This search finds the share of Te replaced by S that brings the volume per atom of CdTe (zinc blende) to 28.433 Å³, with a tolerance of 0.500 Å³. All runs were done with PET-OMat-S in UPET 0.3.1. Only the settings 0, 25, 50, 75 and 100 % can be used here, so any value in between has to be judged from these runs.

Run 1 is at 100 % and yields 26.151 Å³. We began at the edge of the range of settings, and the value fell short. The search can only continue on the remaining side, and the next candidate is 75 %, giving 28.531 Å³. This is acceptably close to the target of 28.433 Å³, so the search is complete.